The question now is which of 13 films that contain phosphorus has an electron affinity of 3.607 eV, to within 0.040 eV. I calculate the electron affinity with PBEsol in SIESTA 5.4.2, one candidate at a time. The geometries used here come from an earlier relaxation with PBE, which is a different method.

The table below lists the band gap of every candidate, taken from earlier calculations.

```
candidate          crystal structure                    film  band gap (eV)
Ga2PN(11-20)                    P3m1                   3.6 Å            2.2
In5AsP4(100)                    Imm2                   6.4 Å            0.7
Al5SbAsP3(100)                     –  8 Å, Sb at the surface            1.2
In4P3N(11-20)                    R3m                   4.1 Å            1.7
MgGeP2(110)                    I-42d                   4.1 Å            1.3
Al5As2P3(100)                      –  8 Å, As at the surface            1.3
Ga3SbAsP(11-20)                 P3m1                   6.2 Å            0.3
LiP5(100)                     Pna2_1                  10.5 Å            0.6
Al6Sb2AsP3(100)                   C2                  18.4 Å            0.7
Al5As4P(11-20)                   R3m                   4.0 Å            2.0
AlGa5P6(010)                      Cm                  11.7 Å            1.1
Ga2In3AsP4(11-20)                R3m                   6.2 Å            0.6
Al2In3As4P(11-20)                R3m                   6.3 Å            0.5
```

Among films that contain phosphorus, a larger band gap has mostly gone with a smaller electron affinity in earlier results, so I let that steer the search.

For Ga2In3AsP4(11-20), the first candidate, I find 4.568 eV. Too high, then. I move to In4P3N(11-20), whose band gap is larger at 1.7 eV, and get 3.698 eV. Drawing a straight line through the two latest points, I expect the target at a band gap of about 1.8 eV. I take Al5As4P(11-20), at 2.0 eV, the nearest one left, and obtain 3.604 eV. That meets the target 3.607 eV within the tolerance, so the search ends with this crystal.